Using LAK in VASP 6.6.1, we calculate the density of 11 crystals of space group P4/nmm one at a time until one comes to 11.5 g/cm³, within 0.3 g/cm³. Each candidate comes with a known mean atomic mass, as listed below.

```
candidate,mean atomic mass (u)
KMgSb,61.72
BaZnSbF,85.87
TaW,182.39
NbPO5,29.12
BaZnPF,63.17
ZrCd,101.82
LaClO,63.45
NaCuSe,55.17
BaZnNF,58.93
TiAu,122.42
SrIBr,98.14
```

For crystals of space group P4/nmm, earlier results suggest that the density is mostly higher where the mean atomic mass is higher. We let this guide the search.

1. The first candidate is KMgSb, and its density comes out as 3.2 g/cm³.
2. That is too low, so next comes a crystal with a higher mean atomic mass: TaW, whose mean atomic mass is 182.39 u. It gives 17.2 g/cm³.
3. Drawing a straight line through the last two points, we expect the target at a mean atomic mass of roughly 133.26 u. TiAu, with 122.42 u, is nearest among those left. Its result is 11.5 g/cm³.

This crystal meets the target of 11.5 g/cm³ within the tolerance, which ends the search after three runs.